# Finding the pressure that gives Zr2TiGeO8 (Cm) the wanted lattice parameter a

So here's the problem: for Zr2TiGeO8 (Cm), what pressure gives a lattice parameter a of 12.37 Å, to within 0.01 Å? We'll work it out with PBEsol calculations in SIESTA 5.4.2. We can only run the calculation at a fixed set of settings, namely 0, 5, 10, 15 and 20 GPa.

The first run, at 10 GPa, gives 12.44 Å.

The value so far is too high. We know that pressure usually shortens the lattice parameters, so the next setting should lie on the side that corrects this. That points to 20 GPa, which gives 12.37 Å. That is within the tolerance, so the search ends here, after two runs.